### Searching crystals that contain germanium for a given formation energy

The candidates are 11 crystals that contain germanium. The goal is a formation energy of −2.38 eV/atom, within 0.08 eV/atom. Each candidate is calculated separately with MACE-MPA-0 in MACE 0.3.16.

The following table lists the mean nearest-neighbour distance of each candidate. These values come from earlier calculations.

```
candidate     structure  mean nearest-neighbour distance (Å)
Hf2SiGeO8          P2/c                                 1.77
Zr3HfSi3Ge           Pm                                 2.61
SiGeO4             Fmmm                                 1.66
CoGe2          fluorite                                 2.45
Ge3Sn2Se4S           Cm                                 2.68
SiGeCSO              Cc                                 1.82
Si2GeN4          spinel                                 1.88
Mg2Zn2SiGeS8       C2/m                                 2.38
Ni3PtSiGe3           Pm                                 2.37
Ni6Si2Ge          P-62m                                 2.37
CrMoSiGe           P2_1                                 2.45
```

The choice of candidates is guided by earlier results for crystals that contain germanium. In these, the formation energy is mostly higher when the mean nearest-neighbour distance is larger.

The first calculation is for Ni3PtSiGe3. The formation energy is −0.38 eV/atom. The result lies above the target. The search moves to a smaller mean nearest-neighbour distance. The next candidate is SiGeO4, with 1.66 Å. It yields −2.33 eV/atom. The target of −2.38 eV/atom is met by this crystal. The search stops after two runs.